# Target volume per atom for Sr3Zr2Nb2O12 (R-3m): a scan over share of Sr replaced by Ba

This search looks for the share of Sr replaced by Ba that brings the volume per atom of Sr3Zr2Nb2O12 (R-3m) to 14.04 Å³. A deviation of up to 0.03 Å³ is accepted. All runs use PBEsol in Quantum ESPRESSO 7.5. Calculations could be carried out at 0, 33.3, 66.7 and 100 % and at no other settings.

We begin at 100 %. The result is 14.39 Å³. Since the first setting lies at one end of the range, a result that is too high leaves only one side open. The search moves to 33.3 %. This run gives 14.04 Å³. The result is within the tolerance. No further runs are needed.